Using SevenNet-l3i5 in SevenNet, we look for the strain along [1-100] under uniaxial stress at which the volume per atom of VN (WC type) equals 8.67 Å³ to within 0.01 Å³. Only the settings 0, +1, +2 and +3 % can be computed, and the search is restricted to these values.

Our starting point is 0 %, which gives 8.63 Å³. The result so far is too low, and stretching a crystal usually gives it more volume. On that basis the search continues with +2 %, which returns 8.71 Å³.

From the last two runs, a linear estimate gives about +1.0 %. At +1 %, the nearest available setting, the result is 8.67 Å³. This meets the target of 8.67 Å³ within the tolerance, so no further runs are needed.